# A target mean nearest-neighbour distance among crystals that contain cobalt

Calculations with revPBE in SIESTA are run on one candidate at a time to find which of 12 crystals that contain cobalt has a mean nearest-neighbour distance of 2.3279 Å, within 0.0090 Å. The table below gives the mean atomic mass of each candidate, which was already known before the search began.

\begin{tabular}{lrr}
\hline
candidate & structure & mean atomic mass (u) \\
\hline
Co3NiSi8 & Cmmm & 38 \\
Al8CoNiCu4Pt2 & Fmm2 & 61 \\
CoPdPt2Si4 & Pm & 83 \\
VCo2Ni2Mo & C2 & 64 \\
Co3PtSi3Ge & Pm & 66 \\
CoNi7Si4 & P-3m1 & 49 \\
Co3PdSi2Ge2 & Pm & 61 \\
TiAlCoIr & Pmmm & 82 \\
CoRuSi4 & R-3m & 45 \\
Al3In3Co2CuAu & Pm & 80 \\
V6CoNi & Pm-3 & 53 \\
TiCo4Mo & F-43m & 63 \\
\hline
\end{tabular}

Among crystals that contain cobalt, earlier results indicate that a higher mean atomic mass mostly goes with a larger mean nearest-neighbour distance, so the search was steered by the mean atomic mass of each candidate.

The search begins with TiCo4Mo, and the calculation gives 2.4832 Å. The result is too high. A crystal with a lower mean atomic mass is chosen next, namely CoRuSi4, with 45 u, and the calculation gives 2.3413 Å. Drawing a straight line through the two most recent results places the target near a mean atomic mass of 43 u. The nearest remaining candidate is Co3NiSi8 (38 u), which yields 2.3286 Å. This crystal is the one that was looked for, and the search stopped here.